At which biaxial strain in the (010) plane does the minimum direct gap of Si3SnO8 (Immm) reach 3.99 eV, within 0.08 eV? Calculations with r2SCAN+D3(BJ)-ATM in the unnamed code answer this. Runs can only be done at -3, -1.5, 0, +1.5 and +3 %.

A first run at 0 % gives 4.63 eV. The result is too high, but a single run does not show the direction. The next run, at +3 %, gives 3.83 eV. Since the target falls between the values at 0 % and +3 %, the next setting is +1.5 %. It gives 4.24 eV. The target of 3.99 eV lies between the results for +1.5 % and +3 %, which are neighbouring settings. Neither result is within the tolerance. The closer one is +3 %, with 3.83 eV. A straight line between the two results reaches the target at about +2.4 %.

For reference, the runs described so far are listed below in their original order.

```
strain (%)  minimum direct gap (eV)
0                              4.63
3                              3.83
1.5                            4.24
```